## Band gap screening of crystals of three elements

Goal: pick, from 11 crystals of three elements, a crystal with a band gap of 0.467 eV within 0.100 eV. The band gap comes from HSE06@PBE runs in GPAW 26.7.0, one candidate at a time. A prior PBE relaxation fixes the structures used here.

The table below lists the known mean atomic mass of each candidate.

| candidate | mean atomic mass (u) |
|---|---|
| K4NaCl5 (C2/m) | 35.66 |
| ZnBeO2 (I-42d) | 26.60 |
| Mg4CdO5 (Cm) | 28.96 |
| Li2AgH3 (C2/m) | 20.80 |
| Ge3Sn2Te5 (C2/m) | 109.33 |
| Mg2CdO3 (P-3m1) | 34.84 |
| BiSbSe3 (Pmc2_1) | 113.53 |
| Al2InP3 (Cmc2_1) | 43.62 |
| CsGeCl3 (cubic perovskite) | 62.38 |
| Mg3Se2S (P3m1) | 43.82 |
| TaNbS5 (Cm) | 62.02 |

Within crystals of three elements, a higher mean atomic mass mostly means a smaller band gap, as earlier results show. This trend steers the selection.

1. The search begins with TaNbS5. Its band gap comes out at 1.221 eV.
2. Too high. The next choice is CsGeCl3, with a higher mean atomic mass of 62.38 u, and it returns 1.699 eV.
3. CsGeCl3 breaks the rule of thumb and moves the value away from the target. Other factors besides mean atomic mass clearly matter, so the search proceeds. To bring the value down, we pick a crystal with a higher mean atomic mass, Ge3Sn2Te5 at 109.33 u. It gives 0.426 eV.

That result matches the target within the tolerance, and this crystal is the one the search looks for.